The aim is to find the pressure at which the minimum direct gap of Sc3GaO6 (R3) reaches 4.68 eV, within 0.01 eV, using PBE calculations in SIESTA. Relaxation of the structures had been done with LDA before this step. We can run the calculations at 0, 4, 8 and 12 GPa, and at no other settings.

Starting at 4 GPa, the calculation gives 4.59 eV. Next comes 12 GPa, because the value is too low and one run alone does not tell which way to go. This gives 4.71 eV. Next, 8 GPa is chosen because it lies between 4 GPa and 12 GPa, whose results enclose the target. It gives 4.66 eV. The search ends without a setting that meets the tolerance. Results for the neighbouring settings 8 GPa and 12 GPa bracket 4.68 eV, yet both miss it. Closest is 8 GPa, with 4.66 eV, and linear interpolation places the target near 9.6 GPa.